We want to find, among 12 crystals that contain strontium, a crystal whose maximum zone-centre phonon frequency without LO shift is 478.56 cm⁻¹, allowing 30.00 cm⁻¹. The maximum zone-centre phonon frequency without LO shift is calculated for one candidate after another with r2SCAN in the unnamed plane-wave code.

Each candidate's mean atomic mass is known in advance. Here they are.

| candidate | structure | mean atomic mass (u) |
|---|---|---|
| Sr2TiGeO6 | Fm-3m | 39.17 |
| SrZrAl2O6 | R32 | 32.88 |
| SrCdSnH2 | P3m1 | 64.15 |
| SrPb3O4 | I4mm | 96.65 |
| BaSr2MgGe2O8 | P-3m1 | 43.58 |
| SrHf2PbO6 | P4mm | 74.78 |
| Sr2ScBiO6 | R-3 | 52.52 |
| SrCu5 | P6/mmm | 67.56 |
| SrHfAl2O6 | I-42m | 41.61 |
| SrHfO3 | R-3c | 62.82 |
| BaSrTe2 | R-3m | 120.04 |
| SrAuAs | P6_3/mmc | 119.84 |

Earlier results for crystals that contain strontium show that those with a higher mean atomic mass mostly have a lower maximum zone-centre phonon frequency without LO shift, and this guides the choice.

1. The first candidate is SrCdSnH2, and its maximum zone-centre phonon frequency without LO shift comes out as 1388.24 cm⁻¹.
2. That is too high, so we turn to a crystal with a higher mean atomic mass: BaSrTe2, whose mean atomic mass is 120.04 u. It gives 133.01 cm⁻¹.
3. If we draw a straight line through the last two results, the target falls at a mean atomic mass of roughly 104.65 u. The closest candidate left is SrPb3O4, at 96.65 u, which yields 484.11 cm⁻¹.

This is the crystal we were looking for, and the search ends here.